We run Quantum ESPRESSO 7.5 with PBEsol at several values of the pressure until the volume per atom of ZnS (P6_3mc) lies within 0.06 Å³ of 18.34 Å³. The setup permits runs at 0, 1.5, 3 and 4.5 GPa. No intermediate or further settings enter the calculation.

At 0 GPa, the first calculation yields 19.16 Å³.

So far the value is too high. We know that pressure lowers the volume per atom. The next run therefore uses 1.5 GPa and returns 18.82 Å³.

The last two runs define a line that meets the target at roughly 3.6 GPa. We take the nearest setting, 3 GPa, and get 18.51 Å³.

A straight line through the two latest runs points to about 3.8 GPa. The closest available setting, 4.5 GPa, returns 18.22 Å³.

The search ends without a match. Settings 3 GPa and 4.5 GPa sit next to each other and their results enclose 18.34 Å³, yet both miss the tolerance. The nearer one is 4.5 GPa at 18.22 Å³. Interpolating linearly between them gives roughly 3.9 GPa.